Searching crystals that contain bismuth for a target effective electron mass

Search over 11 crystals that contain bismuth for an effective electron mass of 0.60 mₑ within 0.02 mₑ. Method: PBE in VASP 6.6.1, one candidate per run. Each candidate's band gap, taken from earlier calculations, is listed below.

```
candidate      structure  band gap (eV)
KSn2BiO6            C2/m            1.9
LiBiO2          P6_3/mmc            0.7
ScBiSO2             I4mm            1.7
BiSbTe3               C2            0.3
Rb3BiSbCl9          P3m1            2.8
Ag6BiSbSe6            R3            0.7
ScBBi2O6              R3            3.0
ScBiSb2Te4Se2         Pm            0.7
Sr2TaBiO6           I4/m            2.7
BaCaYBiO6          F-43m            2.1
LaAl2BiO6         P4/nbm            2.9
```

The choice is guided by earlier results for crystals that contain bismuth: a larger band gap mostly means a larger effective electron mass.

Start with Rb3BiSbCl9: 1.00 mₑ.

The result is too high. ScBiSO2, with the smaller band gap of 1.7 eV, follows and gives 0.49 mₑ.

A linear estimate places the target near a band gap of 1.9 eV. Of the remaining candidates, KSn2BiO6 (1.9 eV) is closest and yields 0.38 mₑ.

KSn2BiO6 moves away from the target, so band gap is not the only factor. Continuing. To bring the value up toward the target, we try a larger band gap. Sr2TaBiO6, at 2.7 eV, gives 0.59 mₑ.

This crystal is therefore the answer, found after four runs.